### Finding the pressure at which Ga3InSe3S (P3m1) reaches a given density

In this exercise we look for the pressure at which Ga3InSe3S (P3m1) has a density of 5.41 g/cm³, within 0.02 g/cm³. The calculations are done with PBE+D3(BJ) in GPAW 26.7.0. Only the settings 0, 1, 2, 3 and 4 GPa are open to calculation, so the search proceeds over this list alone.

Our first run is made at 0 GPa, and it gives 4.96 g/cm³. So far the value is too low. Since pressure raises the density, the next setting should lie on the side that corrects this, and we therefore try 2 GPa, which gives 5.24 g/cm³. A straight line through the last two runs reaches the target at about 3.2 GPa. The nearest available setting is 3 GPa, and it gives 5.35 g/cm³. Drawing a straight line through the last two results, we expect the target near 3.5 GPa. We therefore run at 4 GPa, the closest setting available, and obtain 5.45 g/cm³. The search therefore ends without a setting that satisfies the tolerance. Between the neighbouring settings 3 GPa and 4 GPa the result passes through the target of 5.41 g/cm³, but neither run lands close enough to it. The best we can offer is 4 GPa, with 5.45 g/cm³. Interpolating linearly between the two results, we would expect to reach the target at about 3.6 GPa.